Candidates from a set of 12 crystals of space group P3m1 are calculated one at a time with PBEsol in GPAW 26.7.0, until one shows an elastic constant C33 of 493.88 GPa within 9.00 GPa.

For each candidate, the mean nearest-neighbour distance is known from earlier calculations and appears in the table below.

```
candidate   mean nearest-neighbour distance (Å)
TaSi3C4                                  1.9197
MgHg2Te2S                                2.6395
BeCd2Te2Se                               2.5670
Zn3CdS4                                  2.3408
Zn2TeS                                   2.3991
ZrGeC2                                   2.0336
MgZn2BeTe4                               2.5752
B3SbAsP                                  2.0421
Al3SbP2                                  2.4148
Si2Ge3Sn                                 2.4371
Zr2HfPb3O9                               2.1030
Zn2HgTeS2                                2.4310
```

Earlier results for crystals of space group P3m1 show that those with a larger mean nearest-neighbour distance mostly have a lower elastic constant C33, and this trend guides the choice among the candidates. A first calculation for ZrGeC2 gives 209.86 GPa. This is too low, so we turn to a crystal with a smaller mean nearest-neighbour distance: TaSi3C4, with 1.9197 Å, gives 490.84 GPa. This crystal meets the requirement, and no further candidates need checking.